Screen of crystals that contain aluminium by longitudinal speed of sound

Using PBEsol in VASP, the longitudinal speed of sound is calculated candidate by candidate until one of the 11 crystals that contain aluminium comes within 0.2 km/s of 7.0 km/s.

From earlier calculations, the candidates have the following values of the volume per atom.

| candidate | volume per atom (Å³) |
|---|---|
| AlF3 (ReO3 type) | 11.74 |
| AlIn2SbAs2 (I-4m2) | 28.23 |
| RbKAlAgF6 (F-43m) | 14.90 |
| LiAlTe2 (I-42d) | 29.54 |
| Al3InP4 (P-43m) | 21.57 |
| TiAlN2 (P3m1) | 11.20 |
| AlGa3BiSb3 (Pmm2) | 29.49 |
| Al2Ru3Si (P-3m1) | 12.79 |
| Al2InAs3 (P3m1) | 24.60 |
| Al2Ga2InP5 (Imm2) | 21.22 |
| AlCuRu (half-Heusler) | 14.71 |

Within crystals that contain aluminium, earlier results point to a lower longitudinal speed of sound for those with a larger volume per atom, in most cases. This serves as a guide in the search.

1. The search begins with AlGa3BiSb3, which gives 3.8 km/s.
2. That is too low, so a crystal with a smaller volume per atom comes next: RbKAlAgF6, with 14.90 Å³. It gives 4.3 km/s.
3. The result falls short of the target. Moving to a smaller volume per atom, the next candidate is TiAlN2 (11.20 Å³), which gives 9.2 km/s.
4. By a linear estimate from the last two results, the target corresponds to a volume per atom of about 12.86 Å³. Among those left, Al2Ru3Si is nearest with 12.79 Å³. It gives 7.0 km/s.

That makes it the crystal sought, and the search stops after four runs.